## Matching a target effective electron mass among crystals of space group C2/m

Among 12 crystals of space group C2/m, which one comes to an effective electron mass of 0.178 mₑ, within 0.010 mₑ? To find out, PBEsol calculations are run in VASP 6.6.1, one crystal at a time.

Here are the band gaps of all candidates, taken from earlier calculations.

```
candidate   band gap (eV)
Mg3HgF8             3.264
Si2GePbO8           1.286
KHgSe               0.654
BaSn2PbS4           0.701
Mg5Sn2O7            1.049
LaTaGe2O6           1.902
InAg7S4             0.566
Al2GaAg3O6          1.272
RbK5Cl6             5.042
Li2GaInO4           2.851
Sc4GaInN6           0.952
Na5Br2Cl3           4.482
```

For crystals of space group C2/m, earlier results suggest that band gap and effective electron mass rise together: a larger band gap usually means a larger effective electron mass. This is how the candidates are chosen.

We start with RbK5Cl6. Its effective electron mass comes out as 0.433 mₑ. That is above the target, so the next candidate has a smaller band gap: Si2GePbO8, at 1.286 eV. It gives 0.257 mₑ. The result is too high. We move to a crystal with a smaller band gap, InAg7S4 (0.566 eV), which gives 0.184 mₑ. So this crystal meets the target 0.178 mₑ, and no further candidates need to be checked.